Among 12 crystals of space group R32 that contain oxygen, one with a longitudinal speed of sound of 6.23 km/s, within 0.09 km/s, is sought. Candidates are calculated one at a time with PBEsol in VASP 6.6.1.

Earlier calculations give the following values of volume per atom for the candidates:

\begin{tabular}{lr}
\hline
candidate & volume per atom (Å³) \\
\hline
ScGaO3 & 10.7 \\
LuYO3 & 13.9 \\
MgSiO3 & 8.7 \\
YGaO3 & 12.0 \\
LiTa2AgO6 & 11.4 \\
ZrCdO3 & 13.2 \\
NaLiTa2O6 & 11.3 \\
MgHfO3 & 11.3 \\
YAlO3 & 11.3 \\
ScInO3 & 12.2 \\
ZnSnO3 & 11.4 \\
CdSnO3 & 13.0 \\
\hline
\end{tabular}

Earlier results for crystals of space group R32 that contain oxygen show that a larger volume per atom mostly goes with a lower longitudinal speed of sound. This guides the choice among the candidates.

For MgSiO3, the first candidate, the longitudinal speed of sound is 10.08 km/s. Since the value is too high, the search moves to a larger volume per atom: CdSnO3 (13.0 Å³), giving 5.52 km/s. The last two results, joined by a straight line, reach the target at a volume per atom of about 12.3 Å³. Of the remaining crystals, ScInO3 with 12.2 Å³ is closest. It gives 6.91 km/s. Volume per atom of the wanted crystal, as inferred from the results and the search rule: between 12.2 Å³ and 13.0 Å³. No untried candidate lies in this range, so the search stops here. The closest value, 6.91 km/s, belongs to ScInO3.